The task is to find the pressure that brings the density of CuI (zinc blende) to 5.99 g/cm³. A deviation of up to 0.01 g/cm³ is accepted. We use r2SCAN+D3(BJ) in VASP. Only the settings 0, 0.5, 1 and 2 GPa are available for runs.

At 0 GPa, the first run yields 5.93 g/cm³. The current result is too low. Because pressure raises the density, the search turned to 1 GPa, which gave 6.05 g/cm³.

The last two runs suggest, on a straight line, about 0.50 GPa. So the next run is at 0.5 GPa, the nearest setting. It gives 5.99 g/cm³. The result lies within the tolerance. No further runs are needed.